Biaxial strain in the (100) plane as a control of the in-plane stress in Ba3Al2Si2 (Immm)

Using r2SCAN in GPAW 26.7.0, we search for the biaxial strain in the (100) plane at which Ba3Al2Si2 (Immm) has an in-plane stress of -1.462 GPa, to within 0.300 GPa. Calculations are available only at -3, -1.5, +1.5 and +3 %.

The calculation at +1.5 %, the starting point, gives 1.186 GPa.
The value so far is too high. Since more stretching needs more tensile stress, the next run used -1.5 %, which gave -1.348 GPa.
The result meets the target of -1.462 GPa within the tolerance, ending the search after two runs.